This search concerns Sc2Al2InN5 (R-3m). We want its minimum direct gap to come to 1.65 eV, within 0.01 eV, by choosing the shear strain between [11-20] and [1-100]. Each setting is calculated with PBE in CP2K. Only a fixed set of settings is available. These are 0, +1.5, +3 and +4.5 %.

A first run at +3 % gives 1.60 eV. The value is too low. To find the direction, we try 0 %. This gives 1.73 eV. Draw a straight line through the last two results. It meets the target near +1.8 %. The closest setting we can use is +1.5 %, which gives 1.66 eV. The result agrees with 1.65 eV within the tolerance. The search ends after three runs.